Using OFR2 in VASP, we calculate the formation energy of 13 crystals that contain barium one at a time until we find one at -2.5098 eV/atom, within 0.1000 eV/atom.

The table below lists the volume per atom of each candidate, taken from earlier calculations.

| candidate | structure | volume per atom (Å³) |
|---|---|---|
| BaMgIn3 | I-4m2 | 28.52 |
| BaAuSi2Ge | I4mm | 21.02 |
| Ba2NbAlO6 | Fm-3m | 12.52 |
| BaNiIr2 | R3m | 22.14 |
| Ba2TiNbO6 | Fm-3m | 13.08 |
| BaNiCu2 | R3m | 20.00 |
| BaW2Se6 | C2/m | 27.74 |
| BaMgGa3 | I-4m2 | 22.86 |
| Ba2Al3FeO8 | P3 | 15.04 |
| Ba2ZrTiO6 | Fm-3m | 13.56 |
| Ba3CaRu2Se9 | P-3m1 | 26.16 |
| BaZn2Ni | R3m | 21.82 |
| Ba2Al3GaO8 | P3 | 14.95 |

A useful guide comes from earlier results for crystals that contain barium: where the volume per atom is larger, the formation energy is mostly higher as well.

1. The first candidate is Ba2NbAlO6, and its formation energy comes out as -3.1005 eV/atom.
2. Since the value is too low, we picked Ba2Al3FeO8, which has a larger volume per atom of 15.04 Å³. The result is -2.7666 eV/atom.
3. That is too low, so the next candidate should have a larger volume per atom. We chose BaNiCu2, whose volume per atom is 20.00 Å³, and it gives -0.0314 eV/atom.

The search has ended without a match. Taken together, the results so far and the rule that guided the search place the wanted crystal at volume per atom between 15.04 Å³ and 20.00 Å³, but none of the untried candidates falls in that range. The nearest result came from Ba2Al3FeO8, at -2.7666 eV/atom.